Screening crystals that contain boron by formation energy

The search covers 11 crystals that contain boron and looks for a formation energy of 0.904 eV/atom ± 0.080 eV/atom. Each candidate gets its own LDA calculation in CP2K.

The mean nearest-neighbour distance of each candidate is known from earlier calculations and appears below.

| candidate | mean nearest-neighbour distance (Å) |
|---|---|
| InBP2 (P3m1) | 2.11 |
| AlGaB2N4 (P-42m) | 1.69 |
| Al3BSb2N2 (Pm) | 1.97 |
| Ga3BP3N (Cm) | 1.97 |
| GaAg2BS4 (I-4) | 2.11 |
| Al2GaBN4 (Pmm2) | 1.79 |
| ScB5As6 (Amm2) | 2.01 |
| BAs (P6_3/mmc) | 1.93 |
| AlBN2 (P-62m) | 1.54 |
| AlB3Sb4 (P-6m2) | 2.33 |
| BSb (P6_3/mmc) | 2.12 |

The choice follows a trend seen in earlier results for crystals that contain boron. Those with a larger mean nearest-neighbour distance mostly have a higher formation energy. For ScB5As6, the first candidate, the calculation gives 0.450 eV/atom. Since the value is too low, we choose BSb, whose mean nearest-neighbour distance is larger at 2.12 Å. Its result is 0.889 eV/atom. This crystal is the one the search looks for, and the search ends after two runs.